We are looking for a crystal among 15 crystals of space group R3 that contain oxygen whose band gap is 3.45 eV, to within 0.10 eV. Each candidate is calculated with LDA in SIESTA, one after the other.

Previous calculations supply the volume per atom of each candidate. They are summarised in the following table.

```
candidate   volume per atom (Å³)
LiTa2AgO6                  11.08
ScAl3O6                     8.99
ScAlIn2O6                  11.08
Li2TaNbO6                  10.20
AlInO3                     10.59
In3BiO6                    13.42
Mg2SiGeO6                   9.15
SnSb2O6                    14.58
Y3ScO6                     13.16
ScIn3O6                    12.26
AlGa3O6                     9.23
LiNb2AgO6                  11.16
NaNb2HO6                   11.37
ZnGeSn2O6                  11.90
Ga3In3WO12                 11.12
```

Among crystals of space group R3 that contain oxygen, a larger volume per atom has mostly gone together with a smaller band gap in earlier results. That trend helps decide which candidate to try next.

A first run for ScAlIn2O6 yields 2.90 eV. This falls short of the target. A candidate with a smaller volume per atom is needed, and Li2TaNbO6, with a volume per atom of 10.20 Å³, gives 3.43 eV. The result lies close enough to 3.45 eV, which makes this crystal the one we wanted. The search ended after two runs.